Goal for CaC2 (I4/mmm): find the biaxial strain in the (100) plane that gives a mean nearest-neighbour distance of 1.7039 Å, to within 0.0010 Å. Runs are done in VASP at the r2SCAN level. The available settings are 0, +0.8, +1.6 and +2.4 %, and no others can be run.

At +1.6 % the result is 1.7129 Å. Current value too high. As stretching a crystal usually moves its atoms apart, +0.8 % is the setting to try now. It gives 1.7039 Å. Target reached, and the search ends after two runs.